A search among films with (11-20) faces for a given surface energy

Among 12 films with (11-20) faces, one with a surface energy of 2.9 J/m², within 0.1 J/m², is sought. Calculations with PET-MAD-S 1.6 in UPET are run one candidate at a time.

Earlier calculations report the mean nearest-neighbour distance for all candidates. The values are collected in the following table.

```
candidate,crystal structure,film,mean nearest-neighbour distance (Å)
ZnSe(11-20),wurtzite,8.0 Å,2.39
WN(11-20),WC type,10.0 Å,2.14
AlGaPN(11-20),R3m,7.0 Å,1.91
Zn2Cd2HgS5(11-20),R3m,6.0 Å,2.38
Ti2CN(11-20),R-3m,7.6 Å,2.05
TaVC2(11-20),R-3m,4.6 Å,2.08
Nb2N(11-20),P-31m,5.2 Å,2.09
GePb3C2(11-20),P3m1,7.8 Å,2.30
Na3I2Cl(11-20),P-3m1,4.4 Å,2.83
SrLa(11-20),WC type,9.6 Å,3.50
HfAlN2F(11-20),P-6m2,11.6 Å,1.86
Cd2AsBr(11-20),P3m1,4.5 Å,2.56
```

We choose candidates using a trend in earlier results for films with (11-20) faces. In these, the surface energy is mostly lower when the mean nearest-neighbour distance is larger. For TaVC2(11-20), the first candidate, the calculated surface energy is 3.8 J/m². Since the value is too high, we move to a larger mean nearest-neighbour distance. The candidate is Zn2Cd2HgS5(11-20) (2.38 Å), which gives 0.4 J/m². A straight line through the last two points suggests a mean nearest-neighbour distance of about 2.16 Å. The candidate left that comes nearest is WN(11-20), with 2.14 Å. It gives 1.9 J/m². Since the value is too low, we move to a smaller mean nearest-neighbour distance. The candidate is Nb2N(11-20) (2.09 Å), which gives 2.9 J/m². The value fits the target within the tolerance. The search ends after four runs.